## Adjusting the biaxial strain in the (110) plane to obtain a given minimum direct gap in SiC (zinc blende)

To find the biaxial strain in the (110) plane for which the minimum direct gap of SiC (zinc blende) is 5.3 eV (within 0.1 eV), I ran a series of GLLB-SC calculations in GPAW. The structures used here are those obtained from an earlier relaxation with PBEsol. Only 0, +1.5, +3 and +4.5 % can be used as settings.

The first run, at 0 %, gives 5.6 eV.

First run: an extreme setting, and the value is too high. There is nothing further out in that direction, so the search moves the other way. +1.5 % gives 5.3 eV. This is within the tolerance of the target, so I stopped the search here.